I searched for the pressure that gives Cd3Br4F2 (I4/mmm) a mean nearest-neighbour distance of 2.4350 Å, accepting a deviation of 0.0020 Å. All runs used PBE with VASP. No settings other than 0, 1.5, 3 and 4.5 GPa can be used for the runs.

At 0 GPa, the calculation gives 2.4540 Å.

Because pressure usually brings the atoms closer together, and the current value is too high, the appropriate next step is 1.5 GPa. The run there gives 2.4399 Å.

That moved toward the target without reaching it. Continuing in the same direction to 3 GPa gave 2.4281 Å.

This concludes the search without success. The results for 1.5 GPa and 3 GPa lie on either side of the target of 2.4350 Å, and no setting exists between them, but both miss the tolerance. Closest is 1.5 GPa, which gives 2.4399 Å. Linear interpolation puts the target at approximately 2.1 GPa.